Point defects in crystals that contain gallium and their defect formation energies: finding a match

We're looking among 11 point defects in crystals that contain gallium for one with a defect formation energy of -1.8 eV, give or take 0.2 eV. Each candidate is calculated with r2SCAN+D3(BJ)-ATM in the unnamed code, one after the other. The table below lists the maximum shift of a host atom for every candidate, taken from earlier calculations.

| candidate | crystal structure | defect | max. shift of a host atom (Å) |
|---|---|---|---|
| GaCuO2 | R-3m | Cu vacancy, cell of 27 atoms | 0.07 |
| ScGaCu2O4 | P-3m1 | Ga-on-Sc antisite, cell of 32 atoms | 0.08 |
| Ga8Se5S3 | P3m1 | Se vacancy (site 5 of 5), cell of 47 atoms | 0.35 |
| Ga4In2SeS5 | – | Ga vacancy (site 3 of 4), sheet, cell of 35 atoms | 1.15 |
| Al3Ga3Sb5As | Cm | As-on-Sb antisite (site 3 of 5), cell of 24 atoms | 0.15 |
| Ga3InCu4O8 | P2/m | In-on-Ga antisite (site 2 of 3), cell of 32 atoms | 0.15 |
| GaAlN2 | Cm | Al-on-Ga antisite (site 1 of 3), cell of 48 atoms | 0.05 |
| Sc2GaInO6 | Cm | O vacancy (next to 2 Ga), cell of 29 atoms | 0.40 |
| AlGaInAs3 | Cm | As vacancy (next to 2 Al and 2 In), cell of 35 atoms | 0.54 |
| Ga2AsP | Pm | P vacancy (site 2 of 3), cell of 23 atoms | 0.33 |
| ScGaIn2O6 | R3 | Ga-on-In antisite (site 2 of 2), cell of 40 atoms | 0.16 |

For point defects in crystals that contain gallium, the maximum shift of a host atom and the defect formation energy have mostly risen together in earlier results: a larger maximum shift of a host atom, a higher defect formation energy. That tells us where to look next.

So we try the In-on-Ga antisite in Ga3InCu4O8 first, and the defect formation energy is 1.3 eV. The value is above the target, so we move to the Al-on-Ga antisite in GaAlN2, with its smaller maximum shift of a host atom of 0.05 Å. It gives -1.9 eV. That is within the tolerance, so this crystal is the one we were looking for, found after two runs.